# Search over share of In replaced by Al for a chosen lattice parameter a of GaInO3 (P6_3/mmc)

Which share of In replaced by Al brings the lattice parameter a of GaInO3 (P6_3/mmc) to 3.307 Å, give or take 0.010 Å? The answer comes from MACE-MPA-0 calculations in MACE 0.3.16. No values are stored for settings other than 0, 25, 50, 75 and 100 %.

The search opens with a run at 0 %, which gives 3.372 Å. A first run at the edge of the range gave a value that was too high. Because settings remain on one side only, 50 % is tried next. It gives 3.245 Å. A linear estimate from the previous two runs gives about 26 %. Next comes 25 %, the nearest available setting, with 3.307 Å. With the target of 3.307 Å met within the tolerance, the search ends.